**Thickness of a film with (010) faces needed for a given minimum direct gap in Cd4Te3Se (Cm)**

We search for the thickness of a film with (010) faces that brings the minimum direct gap of Cd4Te3Se (Cm) to 1.871 eV. The tolerance is 0.040 eV. All runs use r2SCAN+D3(BJ) in GPAW 26.7.0. The geometries used here were relaxed with PBE first. The settings available for runs are 4.6, 6.9, 9.2 and 11.5 Å, and no others.

First run: at 11.5 Å, the value is 1.696 eV. The first run sat at the edge of the available settings. Its value came out too low. All remaining candidates lie on one side, and 6.9 Å is next. It yields 2.055 eV. Between 6.9 Å and 11.5 Å, the value must pass the target. A run at 9.2 Å gives 1.872 eV. This is close enough to the target of 1.871 eV. The search is complete.